The target is an effective electron mass of 0.36 mₑ, within 0.01 mₑ, among 8 crystals that contain potassium. The effective electron mass is obtained for one candidate at a time from rSCAN calculations in VASP. All values refer to crystal structures that had been relaxed with r2SCAN in an earlier step.

The band gap of each candidate is known from earlier calculations and is listed below.

```
candidate	structure	band gap (eV)
CsKAl2F8	P-4m2	7.474
K2SnCl6	P4/mnc	3.175
KAgBr2	P-3m1	2.795
K2SeBr6	Fm-3m	1.850
KAlF4	I-4m2	7.451
KInBr2	P-3m1	3.056
KNaBr2	P-3m1	4.822
K2TaSbO6	P4/mmm	1.247
```

In earlier results for crystals that contain potassium, the band gap and the effective electron mass mostly rise together: a larger band gap goes with a larger effective electron mass. This is used to select candidates. The first crystal calculated is CsKAl2F8, with the result 0.57 mₑ. The result lies above the target. Moving to a smaller band gap, the next candidate is K2SnCl6, at 3.175 eV, and it gives 0.63 mₑ. The result for K2SnCl6 moved away from the target, contrary to the rule of thumb, so the band gap is evidently not the only factor. The search continues. As the value exceeds the target, the next candidate is chosen with a smaller band gap. This is K2TaSbO6 (1.247 eV), which yields 0.25 mₑ. A straight line through the last two results puts the target at a band gap of about 1.805 eV. Of those left, K2SeBr6 comes nearest (1.850 eV), and it gives 0.36 mₑ. This crystal is the one looked for, and no further candidates need to be examined.